**Lattice parameter b of CuScO2 (R-3m) as a function of share of Sc replaced by Y**

Task: find the share of Sc replaced by Y at which CuScO2 (R-3m) has a lattice parameter b of 3.254 Å, within 0.020 Å. The runs use MACE-MPA-0 in MACE. Runs are possible only at 0, 33.3, 66.7 and 100 %.

The first run is at 33.3 %. It gives 3.359 Å.

The result is too high. To find which way to go, the next run is at 0 %. It gives 3.259 Å. This meets the target 3.254 Å. No further runs are needed.